This section determines the biaxial strain in the (001) plane required for Ge2N2O (Cmc2_1) to reach a volume per atom of 14.63 Å³ within 0.04 Å³. All runs were performed in GPAW at the PBE level. Calculations are available only at 0, +1, +2 and +3 %.

Starting at 0 % gave 14.37 Å³. It is known that stretching a crystal usually gives it more volume. Because the current value is too low, +2 % was chosen next, and it yielded 14.88 Å³. A linear estimate from the last two results places the target near +1.0 %. The closest available setting is +1 %, which gave 14.62 Å³. The target of 14.63 Å³ is thereby met within the tolerance, and the search was stopped.